# Finding the thickness of a hydrogen-capped film with (001) faces that gives Ge (diamond) a set minimum direct gap

We want the thickness of a hydrogen-capped film with (001) faces at which the minimum direct gap of Ge (diamond) reaches 1.475 eV, within 0.040 eV. PBEsol calculations in GPAW answer this. We can run the calculation only at 5.7, 7.1, 8.5 and 10 Å.

The search starts at 10 Å, with a result of 1.091 eV.

With the first run placed at the extreme end of the range and its result too low, the search could only move in one direction. 7.1 Å was therefore tried next, giving 1.473 eV. That is close enough to 1.475 eV, and we stop here after two runs.